# A chosen electron affinity for MgZnO2 (R-3m), reached by varying the thickness of a film with (11-20) faces

The question is at what thickness of a film with (11-20) faces the electron affinity of MgZnO2 (R-3m) equals 3.786 eV, give or take 0.010 eV. Each run is a PBEsol calculation in Quantum ESPRESSO 7.5. Only a fixed set of settings can be run here: 4.5, 6, 7.5 and 9 Å.

We start at 9 Å and get 3.710 eV.

We started at the end of the range, and the result came out too low. That leaves settings on one side only. Next is 7.5 Å, which gives 3.791 eV. Good enough. The search is finished.